## Search over share of Li replaced by Na for a target Poisson's ratio in LiF (rock salt)

This section determines the share of Li replaced by Na that gives LiF (rock salt) a Poisson's ratio of 0.2272, within 0.0020, from PBEsol calculations in VASP. The available settings are limited to 0, 25, 75 and 100 %.

The first run, at 100 %, gives 0.2350. Since the first run starts from the edge of the range and gives too high a value, the search can only move one way. The run with 25 % follows and gives 0.2213.

A straight line through the last two runs reaches the target at about 57 %. The nearest available setting is 75 %, which gives 0.2318. The target of 0.2272 falls between the results of the adjacent settings 25 % and 75 %. Both miss the tolerance, so the search finds no suitable setting. The best of the two is 75 %, which gives 0.2318, and a straight line between the results meets the target at about 53 %.

The next table records the complete sequence of runs described in this section, in the order in which we made them.

```
share replaced (%)  Poisson's ratio
100                          0.2350
25                           0.2213
75                           0.2318
```